We search 11 crystals that contain aluminium for one with a longitudinal speed of sound of 4.54 km/s, within 0.10 km/s, and calculate the longitudinal speed of sound with PBEsol in VASP 6.6.1 for one candidate at a time.

The candidates and their volumes per atom, known from earlier calculations, appear in the table.

| candidate | structure | volume per atom (Å³) |
|---|---|---|
| ScAlCu2O4 | C2/m | 11.3 |
| ScAl3N4 | Pm-3m | 9.2 |
| ZnAlAsSe | R3m | 22.6 |
| Al3Ga3SbAs3P2 | Cm | 22.8 |
| AlGaIn2Sb4 | P-42m | 31.7 |
| YScAlGaN4 | Pm | 13.1 |
| Al3InSb3As | R3m | 28.8 |
| AlAgHg2Te4 | I-42m | 32.2 |
| Al2In3P5 | R3m | 23.3 |
| TiAlRu | I4mm | 14.4 |
| Al6SbAs3P2 | P31m | 23.0 |

Among crystals that contain aluminium, a larger volume per atom mostly goes with a lower longitudinal speed of sound, according to earlier results. The search uses this to pick candidates.

Our first calculation, for YScAlGaN4, yields a longitudinal speed of sound of 6.69 km/s.

To bring the value down, we take ZnAlAsSe, a crystal with a larger volume per atom of 22.6 Å³. The result is 5.02 km/s.

A linear estimate from the last two results suggests a volume per atom of roughly 25.3 Å³. The closest remaining candidate is Al2In3P5, with 23.3 Å³, whose calculation yielded 5.58 km/s.

This time the rule of thumb fails: Al2In3P5 moves the result away from the target. We keep in mind that volume per atom is not all that counts and go on. We are above the target and move to a larger volume per atom: Al3InSb3As, at 28.8 Å³, yields 4.47 km/s.

The result identifies this crystal as the one sought, which completes the search.